# Computational screening of crystals of three elements by longitudinal speed of sound

The aim is a longitudinal speed of sound of 4.9 km/s (within 0.2 km/s) among 12 crystals of three elements. r2SCAN+D3(BJ) calculations in the unnamed code treat one candidate at a time.

Each candidate's mean atomic mass, available beforehand, is tabulated below.

| candidate | structure | mean atomic mass (u) |
|---|---|---|
| InAgSe2 | I-42d | 95 |
| NaTaO3 | R-3 | 50 |
| Na7LiSe4 | P-43m | 40 |
| MgGeO3 | R-3 | 29 |
| ScInN2 | P3m1 | 47 |
| Cd3TeS2 | I-4m2 | 88 |
| Zn3TeS2 | I-4m2 | 65 |
| ZnSiN2 | P-6m2 | 30 |
| Ta2AsP | Pc | 117 |
| GaAlN2 | R-3m | 31 |
| PdTeSe | P3m1 | 104 |
| In2AsP | R3m | 84 |

Earlier results for crystals of three elements indicate that those with a higher mean atomic mass mostly have a lower longitudinal speed of sound, which is used to guide the search. For InAgSe2, the first candidate, the calculated longitudinal speed of sound is 3.5 km/s. Next is Zn3TeS2, whose mean atomic mass of 65 u is lower. Its result is 4.8 km/s. Matching the target of 4.9 km/s, this crystal is the one sought, found after two runs.